## Selecting from crystals that contain barium by Young's modulus

Given 14 crystals that contain barium, we look for one whose Young's modulus equals 56 GPa within 9 GPa, calculating candidates one by one with r2SCAN in the unnamed code.

The table lists the formation energy of every candidate, taken from earlier calculations.

```
candidate                  formation energy (eV/atom)
Ba8Sb4H2O (I4/mmm)                              -1.42
BaCaHf2O6 (P4/mmm)                              -3.56
Ba3ZrTi2O9 (P-3m1)                              -3.47
BaSrCa2Sb2O (Imm2)                              -1.83
Ba2TiPbO6 (P4mm)                                -2.66
Ba2ZrNbO6 (P4/mmm)                              -3.34
Ba2SrHf3O9 (P4/mmm)                             -3.64
BaCaSn2O6 (P4/mmm)                              -2.40
BaZrO3 (cubic perovskite)                       -3.60
BaRuO3 (cubic perovskite)                       -2.02
Ba2Fe2Se2OF2 (I4/mmm)                           -2.30
BaScBO3F2 (P-62c)                               -3.57
Ba2ZrHfO6 (P4/mmm)                              -3.63
Ba3CaTi4O12 (Im-3m)                             -3.39
```

Among crystals that contain barium, a higher formation energy mostly goes with a lower Young's modulus, according to earlier results. The search uses this rule.

A first calculation, for Ba2Fe2Se2OF2, yields a Young's modulus of 92 GPa.

The result exceeds the target. We therefore choose BaRuO3, whose formation energy is higher (-2.02 eV/atom), and obtain 256 GPa.

The rule of thumb fails for BaRuO3: its result is further from the target. The formation energy does not account for everything, so the search goes on. With the result too high, the search moves to Ba8Sb4H2O, whose formation energy is -1.42 eV/atom, a higher value. It yields 54 GPa.

Since this agrees with the target 56 GPa, the crystal sought has been found.